Goal: a bulk modulus of 96.48 GPa (tolerance 4.00 GPa) for GaN (wurtzite), by adjusting the share of N replaced by P. Method: PBEsol in the unnamed plane-wave code. Calculations can be carried out at 0, 16.7, 66.7, 83.3 and 100 % and at no other setting.

Starting point: 16.7 %, result 161.04 GPa. With the value too high and only one run done, I chose 83.3 % as a probe. It gave 95.20 GPa. The result lies within the tolerance of the target, so no further runs are needed.